At what strain along [001] under uniaxial stress does HfTiCN (P4/mmm) reach a density of 9.47 g/cm³, to within 0.01 g/cm³? To find out, we run PBE calculations in CP2K at several settings. The settings available for a run are -1.6, -0.8, 0, +0.8 and +1.6 %, and nothing in between.

At +0.8 %, the first calculation comes out at 9.43 g/cm³. Running -0.8 % next gives 9.52 g/cm³. This setting was chosen because the value was too low and stretching a crystal usually lowers its density. A straight line through the last two runs reaches the target at about +0.09 %. The nearest available setting is 0 %, which gives 9.48 g/cm³. That is close enough to 9.47 g/cm³, and the search ends after three runs.